The band gap of Sc2GeTe4 (I-4m2) as a function of thickness of a film with (100) faces

Calculations with PBEsol in Quantum ESPRESSO 7.5 are used to find the thickness of a film with (100) faces at which the band gap of Sc2GeTe4 (I-4m2) comes to 0.429 eV, to within 0.002 eV. Calculations are available only at 5.8, 8.7, 11.7 and 14.6 Å.

At 5.8 Å, the starting point, the calculation gives 0.649 eV. A value that is too high at the very edge of the range leaves only one direction open. Accordingly, 11.7 Å is tried next, with a result of 0.434 eV. The result approached the target without reaching it, so the search continues in the same direction. At 14.6 Å the value is 0.429 eV. This is within the tolerance of the target, and the search ends here.